The question is which of 14 crystals of space group Pnma has a formation energy of −2.06 eV/atom, within 0.08 eV/atom. I calculate the formation energy for one candidate at a time with PBE+U in VASP. I use the known mean atomic mass of each candidate, given in this table:

| candidate | mean atomic mass (u) |
|---|---|
| LiVBO4 | 19.0 |
| CaCr2O4 | 29.7 |
| EuGaNi2 | 84.8 |
| MnSiPbO4 | 50.6 |
| LiCoAsO4 | 29.3 |
| VCoGeO4 | 35.2 |
| PrEuCuS3 | 75.4 |
| RbVNiO4 | 37.0 |
| MnCuSbO4 | 43.5 |
| Gd2RhAs3 | 107.0 |
| RbCrPbO4 | 58.4 |
| NiTeO3 | 46.9 |
| EuInAu | 154.6 |
| Rb2MnSnO3 | 56.1 |

Earlier results for crystals of space group Pnma show that those with a higher mean atomic mass mostly have a higher formation energy. I use this to guide the choice of the next candidate.

I begin with RbCrPbO4 and obtain a formation energy of −1.83 eV/atom.

With the result above the target, I go to a lower mean atomic mass and calculate NiTeO3 (46.9 u). It gives −1.39 eV/atom.

For NiTeO3, the value went the wrong way, contrary to the rule of thumb, so the mean atomic mass does not decide everything. I go on. With the result above the target, I go to a lower mean atomic mass and calculate LiVBO4 (19.0 u). It gives −2.61 eV/atom.

I estimate with a straight line through the last two results that the target lies at a mean atomic mass of about 31.6 u. The nearest remaining candidate, CaCr2O4 (29.7 u), gives −2.70 eV/atom.

The result for CaCr2O4 went against the expected direction, so the mean atomic mass is not all that matters. I carry on with the search. Since the result falls short of the target, I choose MnCuSbO4, with a higher mean atomic mass of 43.5 u. It yields −1.49 eV/atom.

Linear estimate from the last two results: the target at a mean atomic mass near 37.0 u. The closest remaining candidate is RbVNiO4, with 37.0 u, and it yields −2.01 eV/atom.

The result is close enough to −2.06 eV/atom, so this crystal is my answer.